The search is for a crystal among 13 crystals that contain titanium whose minimum direct gap is 1.31 eV, within 0.05 eV. Candidates are calculated one at a time with GLLB-SC in GPAW. Before these calculations, the structures were relaxed with PBE+D3(BJ).

The following table gives the known mean atomic mass of every candidate.

| candidate | structure | mean atomic mass (u) |
|---|---|---|
| TiSn4S10 | P-3m1 | 56.22 |
| TiSnS4 | P3m1 | 49.14 |
| HfTiN2Cl2 | Pmm2 | 54.21 |
| Hf2TiS6 | P-3m1 | 66.36 |
| Zr2TiSe3S3 | R3 | 62.60 |
| Hf2TiS6 | C2/m | 66.36 |
| TiBr2F2 | Cmmm | 49.13 |
| TiPtS4 | P2/m | 61.86 |
| HfTiS4 | P2/m | 59.10 |
| ZrTiCl8 | P2 | 42.27 |
| Ti2BrN2F | Pmm2 | 37.11 |
| TiSn2SeS5 | P3m1 | 58.28 |
| Hf2TiSe3S3 | P3m1 | 81.99 |

For crystals that contain titanium, previous results indicate that the minimum direct gap is mostly smaller where the mean atomic mass is higher. The search uses this to select candidates. TiBr2F2 is taken first, with a result of 1.87 eV. The result is too high. The next candidate therefore has a higher mean atomic mass: TiSn4S10, at 56.22 u, which gives 1.31 eV. The result agrees with 1.31 eV within the tolerance, which identifies this crystal as the one sought.